Calculations with LAK, carried out in VASP, are used to find the pressure at which CaY2CrO6 (R-3) has a mean nearest-neighbour distance of 1.9927 Å, to within 0.0020 Å. At settings other than 0, 4, 8 and 12 GPa, no runs could be done.

The first run, at 0 GPa, gives 2.0419 Å. The current result is too high, and pressure usually brings the atoms closer together. This fixes the side on which the next setting is chosen. At 4 GPa the calculation gives 2.0235 Å.

Drawing a straight line through the two most recent results gives an estimate of about 10.7 GPa. At the nearest available setting, 12 GPa, the value is 1.9935 Å. The result therefore agrees with the target of 1.9927 Å within the tolerance, and no further run is needed.